Finding the biaxial strain in the (11-20) plane that gives PtRu (WC type) a chosen density of states near the Fermi level

The question here is which biaxial strain in the (11-20) plane sets the density of states near the Fermi level of PtRu (WC type) to 1.50 states/eV per atom, within 0.01 states/eV per atom, and we answer it with PBEsol calculations in GPAW 26.7.0. Calculations are possible at -3, -1.5, 0, +1.5 and +3 % and at no intermediate or further settings.

We start at 0 % and obtain 1.36 states/eV per atom.

Since the result is too low and one run does not fix the direction, a second run follows at -3 %. It gives 1.25 states/eV per atom.

A straight line through the two latest results crosses the target near +3.8 %. We therefore calculate at +3 %, the nearest setting, and get 1.50 states/eV per atom.

The result meets the target within the tolerance, and the search stops after three runs.